For Ba2HfTiO6 (Pmm2), the density depends on the biaxial strain in the (001) plane. The aim is to find the setting that gives 7.112 g/cm³ within a tolerance of 0.020 g/cm³, and r2SCAN calculations in VASP 6.6.1 are used for this. It is assumed that runs are possible at -1.2, 0, +1.2 and +2.4 % and at no other settings.

At -1.2 %, the calculation yields 7.322 g/cm³. It is known that stretching a crystal usually lowers its density. With the current value too high, the setting is therefore moved to +1.2 %, and 7.102 g/cm³ is obtained. The required value, 7.112 g/cm³, is reproduced within the tolerance, and the search is concluded. Interpolation between the calculated points places exactly 7.112 g/cm³ at roughly +1.09 %.